Looking through crystals of space group Pmm2 that contain nitrogen for the target minimum optical phonon frequency

Goal: find which of 16 crystals of space group Pmm2 that contain nitrogen has a minimum optical phonon frequency of 57 cm⁻¹, within 6 cm⁻¹. We calculate the minimum optical phonon frequency one candidate at a time with PET-OMat-S in UPET 0.3.1. Earlier calculations give the bulk modulus for each candidate, listed in the table below.

\begin{tabular}{lr}
\hline
candidate & bulk modulus (GPa) \\
\hline
Nb7MoN8 & 326.40 \\
HfTaNb2N4 & 314.78 \\
ZrNbW2N4 & 330.54 \\
VMoN2 & 355.88 \\
AlBAsN & 118.41 \\
TaCrN2 & 282.15 \\
NbVN2 & 324.56 \\
ZrVN2 & 260.92 \\
Sc5In3N8 & 179.68 \\
VCrN2 & 380.59 \\
TaNb3N4 & 324.43 \\
TaNb5N6 & 320.90 \\
Ga3InSbN3 & 99.43 \\
ZrNb3N4 & 296.05 \\
TaNbV2N4 & 329.89 \\
VWN2 & 354.88 \\
\hline
\end{tabular}

Within crystals of space group Pmm2 that contain nitrogen, earlier results show that a higher bulk modulus mostly means a higher minimum optical phonon frequency. The search relies on this rule for these crystals only.

The calculation for TaNb3N4, our first pick, gives 171 cm⁻¹. Too high. We pick Sc5In3N8 with a lower bulk modulus of 179.68 GPa and obtain 102 cm⁻¹. We need a lower value and turn to AlBAsN, with a lower bulk modulus of 118.41 GPa. It returns 149 cm⁻¹. The value for AlBAsN drifts away from the target. The bulk modulus guides the search only in part, and we proceed. Since the value is too high, we try Ga3InSbN3, which has a lower bulk modulus (99.43 GPa). Result: 59 cm⁻¹. That matches 57 cm⁻¹, and the search ends with this crystal after four runs.